Using VASP 6.6.1 with G0W0@PBEsol, the band gap is calculated for candidates from 15 crystals that contain fluorine, one at a time, until one reaches 8.597 eV within 0.200 eV. Prior to these calculations, all structures had been relaxed using r2SCAN. Each candidate's mean atomic mass is known beforehand and is given in the table below.

| candidate | structure | mean atomic mass (u) |
|---|---|---|
| RbCaF3 | cubic perovskite | 37 |
| Cs2SnF6 | Fm-3m | 55 |
| BeF2 | P6_222 | 16 |
| Cs2SiF6 | Fm-3m | 45 |
| MgZnF4 | I4_1md | 28 |
| ScAlTl2F8 | I4/mmm | 53 |
| Li2SnF6 | P321 | 27 |
| Na3InF6 | Fm-3m | 30 |
| Na3TlF6 | Fm-3m | 39 |
| BeF2 | fluorite | 16 |
| Na3GaF6 | Fm-3m | 25 |
| RbZnF3 | cubic perovskite | 42 |
| MgF2 | P4_2/mnm | 21 |
| BeF2 | P3_121 | 16 |
| AlTlF4 | P4/mmm | 51 |

Earlier results for crystals that contain fluorine show that those with a higher mean atomic mass mostly have a smaller band gap, and this guides the choice of candidates.

MgF2 is taken first, and its band gap is 11.433 eV. With the value above the target, a candidate with a higher mean atomic mass is needed, and Na3TlF6 (39 u) gives 6.871 eV. A straight line through the two most recent results gives an estimated mean atomic mass of 32 u for the target. Na3InF6, whose mean atomic mass of 30 u is the nearest available, gives 8.703 eV. This meets the target of 8.597 eV to within tolerance, and the search among the crystals ends.